Using PBE+D4 in VASP 6.6.1, we search for the biaxial strain in the (001) plane at which the minimum direct gap of InP (zinc blende) equals 0.41 eV to within 0.01 eV. Here the choice is limited: a run can be performed at -2, -1, 0, +1 and +2 %, and at no other setting.

The search opens with a run at 0 %, which gives 0.63 eV.

That lies above the target. With only one run we do not yet know which way to move, so we add a run at -1 %, which yields 0.64 eV.

Having gone the wrong way with the last step, we now run at +1 %, on the other side, and obtain 0.52 eV.

A linear estimate from the last two runs places the target near +2.8 %. The nearest setting we can use is +2 %, and there the calculation gives 0.41 eV.

Since this is within the tolerance of the target, the search ends at this point.